This search goes through 9 films with (110) faces to find one with an electron affinity of 4.944 eV within 0.090 eV. The calculations use WC in Quantum ESPRESSO 7.5, one crystal at a time. These calculations start from structures that had previously been relaxed with PBE. The following table lists the band gap of each candidate, taken from earlier calculations.

| candidate | crystal structure | film | band gap (eV) |
|---|---|---|---|
| LiCuSi4N6(110) | – | 9 Å, Cu at the surface | 2.6 |
| AlP(110) | zinc blende | 7.8 Å | 1.4 |
| InN(110) | zinc blende | 14.3 Å | 0.3 |
| Y2Si2O7(110) | – | 11 Å, O at the surface | 4.2 |
| TiO2(110) | I4_1/amd | 6.7 Å | 2.2 |
| NaLiSi4N6(110) | – | 9 Å, Na at the surface | 3.1 |
| Y2Si2SO6(110) | – | 11 Å, S at the surface | 4.1 |
| InP(110) | zinc blende | 12.6 Å | 0.9 |
| LiGaS2(110) | I-42d | 10.0 Å | 2.6 |

In earlier results for films with (110) faces, crystals with a larger band gap were mostly found to have a smaller electron affinity. This is taken into account when selecting the next candidate. For Y2Si2SO6(110), the first crystal calculated, the result is 2.503 eV. The result lies below the target. We therefore move to a smaller band gap and calculate AlP(110) (1.4 eV), which yields 4.393 eV. From a linear estimate through the last two results, the target lies near a band gap of 0.6 eV. The closest remaining candidate is InN(110), at 0.3 eV, which gives 4.943 eV. Since this is within the tolerance of the target, no further crystals need to be examined.